# Controlling the density of Li2TaNbO6 (R3) by biaxial strain in the (0001) plane

The question is at which biaxial strain in the (0001) plane the density of Li2TaNbO6 (R3) reaches 5.986 g/cm³, within 0.020 g/cm³. Calculations with PBE in VASP answer it. Calculations are available only at -2.4, -1.2, 0, +1.2 and +2.4 %, so the answer must be chosen from these settings.

The search begins at +1.2 % with a value of 5.775 g/cm³. It is known that stretching a crystal usually lowers its density. The present value is too low, so the search moves to 0 % and obtains 5.873 g/cm³. The last two points, joined by a straight line, meet the target at roughly -1.4 %. The closest available setting is -1.2 %, with a result of 5.976 g/cm³. With this result inside the tolerance, the search stops.